The question here is which of 10 crystals with the zinc-blende structure has a minimum direct gap of 1.617 eV, within 0.100 eV. We calculate the minimum direct gap for one candidate at a time with PBEsol+D3(BJ) in VASP 6.6.1.

From previous calculations, we already know the volume per atom of every candidate. They are listed below.

<table>
<tr><th>candidate</th><th>volume per atom (Å³)</th></tr>
<tr><td>CdS</td><td>24.165</td></tr>
<tr><td>GaAs</td><td>22.016</td></tr>
<tr><td>GaP</td><td>19.567</td></tr>
<tr><td>BeO</td><td>6.761</td></tr>
<tr><td>AlSb</td><td>28.472</td></tr>
<tr><td>InP</td><td>24.700</td></tr>
<tr><td>SnC</td><td>15.800</td></tr>
<tr><td>BP</td><td>11.310</td></tr>
<tr><td>AlP</td><td>19.993</td></tr>
<tr><td>CdTe</td><td>32.970</td></tr>
</table>

For crystals with the zinc-blende structure, earlier results suggest that the volume per atom and the minimum direct gap tend to move in opposite directions: a larger volume per atom mostly means a smaller minimum direct gap. That guides which candidate to try.

The first candidate, BeO, gives 7.595 eV. That is too high, so we pick a crystal with a larger volume per atom next: AlSb, whose volume per atom is 28.472 Å³. It gives 1.683 eV. This crystal meets the target of 1.617 eV within the tolerance, and the search ends.